The aim is to find the thickness of a film with (110) faces for which AlAs (zinc blende) has a minimum direct gap of 1.492 eV, with a tolerance of 0.010 eV. Each run is a calculation with PBEsol in GPAW. Calculations are available only at the following settings: 4, 8, 12 and 16.1 Å.

We start at 4 Å, which gives 2.063 eV. With the first run at the edge of the range and its value too high, there is just one direction left. We continue with 8 Å and obtain 1.544 eV.

The value moved toward the target, though not far enough. A run further on, at 16.1 Å, gives 1.459 eV. The runs at 8 Å and 16.1 Å fall on either side of the target. A run at 12 Å, in between, gives 1.486 eV. That is close enough to the target of 1.492 eV, and the search ends after four runs.